**Matching a wanted longitudinal speed of sound within crystals of three elements: a computational search**

Which of 10 crystals of three elements has a longitudinal speed of sound of 2.79 km/s, within 0.04 km/s? We calculate the longitudinal speed of sound one candidate at a time with PET-OMat-S in UPET. From earlier calculations, the candidates have the following values of mean nearest-neighbour distance.

```
candidate	structure	mean nearest-neighbour distance (Å)
In2Ni2Pd	P3m1	2.561
MoSn3S8	R-3m	2.519
PdBiSb	P-1	2.809
Mn3ZnTe4	P-43m	2.719
Li2SeS	P6_3mc	2.481
Si4GeC3	P-43m	2.005
CuAuSn2	P-6m2	2.677
MgZnSe2	Pmc2_1	2.512
GeSn2C	P-4m2	2.382
HfSnS4	P-4m2	2.512
```

For crystals of three elements, earlier results suggest that the longitudinal speed of sound is mostly lower where the mean nearest-neighbour distance is larger, and the search follows this trend. Our first calculation, for Mn3ZnTe4, yields 3.47 km/s. The result is above the target. Next is PdBiSb, with a larger mean nearest-neighbour distance of 2.809 Å, giving 2.79 km/s. This crystal fits the search, and no further candidates need to be checked.